### Selecting from crystals of four elements by effective hole mass

Among 10 crystals of four elements, we look for an effective hole mass of 0.227 mₑ, allowing a tolerance of 0.050 mₑ. The effective hole mass is computed with LDA in GPAW, one candidate at a time. The crystal structures had been relaxed with HSE06 before these calculations. For each candidate, the band gap from earlier calculations is given in the table below.

```
candidate         band gap (eV)
Li8SnPbO8 (Amm2)          1.966
ZnGaCuS3 (Cm)             0.408
AlGa3As2P2 (P-1)          0.380
RbGaSbH (P3m1)            0.517
CaAu2SiS4 (I222)          1.514
SrAu2SiS4 (I222)          1.210
AlGa2As2P (Imm2)          1.150
Li8GeSnO8 (Amm2)          3.280
Al3GaAs2P2 (P-1)          0.396
Al3GaIn6P10 (C2)          1.023
```

In crystals of four elements, as earlier results show, those with a larger band gap mostly also have a larger effective hole mass. The search is directed accordingly.

For Al3GaAs2P2, the first candidate, the effective hole mass comes out as 0.343 mₑ. Since the result is too high, the next candidate should have a smaller band gap. We choose AlGa3As2P2, with 0.380 eV, and obtain 0.195 mₑ. This value agrees with the target of 0.227 mₑ within the tolerance, so this crystal is the one looked for.